The question is which of 11 films that contain tantalum has a density of states near the Fermi level of 0.84 states/eV per atom, within 0.03 states/eV per atom. It is answered by calculating the density of states near the Fermi level of the candidates one by one, with LDA in the unnamed code.

Before the search is started, the known values of mean nearest-neighbour distance for the candidates are listed, taken from earlier calculations.

| candidate | crystal structure | film | mean nearest-neighbour distance (Å) |
|---|---|---|---|
| TaRe(100) | Cmmm | 6.3 Å | 2.56 |
| Ta2Nb4C3(110) | C2/m | 5.9 Å | 2.08 |
| Ti2Ta5W7(100) | – | 11 Å, Ti at the surface | 2.67 |
| Ta2AsP(010) | – | 8 Å, As at the surface | 2.49 |
| TaNbN2(100) | Imm2 | 7.3 Å | 2.12 |
| TaN(10-10) | P-62m | 11.9 Å | 2.06 |
| TiTa3C3(11-20) | R3m | 6.1 Å | 2.04 |
| TaNbC2(11-20) | P-6m2 | 5.5 Å | 2.06 |
| Ta5Nb2W7(100) | – | 11 Å, Nb at the surface | 2.68 |
| TaSiGe(0001) | – | 9 Å, Si at the surface | 2.53 |
| Ta3Nb2N5(10-10) | – | 7 Å, Nb at the surface | 2.06 |

The choice of candidates can be guided by earlier results for films that contain tantalum. In those, the density of states near the Fermi level was mostly higher when the mean nearest-neighbour distance was larger. To begin with, the density of states near the Fermi level of Ta5Nb2W7(100) is calculated. It is 1.11 states/eV per atom. This result is too high, so a crystal with a smaller mean nearest-neighbour distance is chosen next: TaSiGe(0001), whose mean nearest-neighbour distance is 2.53 Å. It gives 0.56 states/eV per atom. By a linear estimate through the last two points, a mean nearest-neighbour distance of about 2.61 Å would be needed. Of the candidates not yet calculated, TaRe(100) comes nearest, at 2.56 Å, and its result is 0.85 states/eV per atom. The target, 0.84 states/eV per atom, is met within the tolerance, so the search ends with this crystal after three runs.